At which biaxial strain in the (0001) plane does the Fermi velocity of CoCuPt (P3m1) reach 3.77 ×10⁵ m/s, within 0.02 ×10⁵ m/s? This is determined by calculations with PBE in VASP. Prior to these calculations, all structures had been relaxed with PBEsol. Calculations can be carried out at -1.6, -0.8, 0, +0.8 and +1.6 % and at no other settings.

A first run at -1.6 % gives 3.85 ×10⁵ m/s.

The first run was made at an end of the available range and gave a value that was too high, so only settings on one side remain. 0 % was run next and gave 3.68 ×10⁵ m/s.

The linear estimate is about -0.85 %. Nearest setting: -0.8 %. Result: 3.77 ×10⁵ m/s.

This meets the target of 3.77 ×10⁵ m/s within the tolerance. No further runs were made.

The runs are summarised in the following table, in order of execution.

\begin{tabular}{lr}
\hline
strain (\%) & mean Fermi velocity (×10⁵ m/s) \\
\hline
-1.6 & 3.85 \\
0 & 3.68 \\
-0.8 & 3.77 \\
\hline
\end{tabular}